**Finding the strain along [11-20] under uniaxial stress for a target transverse strain in Cd5Te4S (R3m)**

This run series determines the strain along [11-20] under uniaxial stress at which the transverse strain of Cd5Te4S (R3m) reaches 0.451 %, within 0.040 %. Each run is a Stillinger-Weber calculation in LAMMPS. The available settings are limited to -1.6, -0.8, +0.8 and +1.6 %.

At +1.6 %, the first run gives −0.446 %. The current value is too low. It is known that a crystal that is stretched in one direction usually shrinks across it. The search therefore moves to +0.8 %, which gives −0.224 %.

A linear estimate from the last two runs puts the target near −1.63 %. The closest setting that can be used is −1.6 %. It gives 0.453 %. The run at −1.6 % gives 0.453 %. This meets the target of 0.451 %. The search took three runs.